The aim is a mean nearest-neighbour distance of 2.1846 Å for HfMoN2 (P-6m2), within 0.0010 Å, and the biaxial strain in the (10-10) plane needed for it is determined by calculation (r2SCAN, VASP 6.6.1). Only the settings -2.25, -1.5, -0.75 and 0 % are available for the runs.

A first run was made at 0 %, giving 2.1917 Å. Because stretching a crystal usually moves its atoms apart, a value that is too high indicates on which side the next setting should lie. The run is therefore made with -0.75 %. It gives 2.1846 Å. The result lies within the tolerance of the target, and no further runs are made. In total, two runs were required.